The aim is a minimum optical phonon frequency of 143.7 cm⁻¹ for SnSe2 (CdI2 type), within 1.0 cm⁻¹, and the setting to vary is the pressure. Each run is a PBE+D3(BJ) calculation in VASP. I can only run the calculation at 0, 1, 2 and 4 GPa, so I will restrict the search to these settings.

My first calculation is at 1 GPa. It gives 129.5 cm⁻¹.

That is too low, and a single run does not tell me which way to go, so I try 2 GPa next. This gives 134.5 cm⁻¹.

From a straight line through the two latest points I estimate about 3.8 GPa. So I run at 4 GPa, the nearest setting available, and find 144.3 cm⁻¹.

This is close enough to the target of 143.7 cm⁻¹, and the search ends after three runs.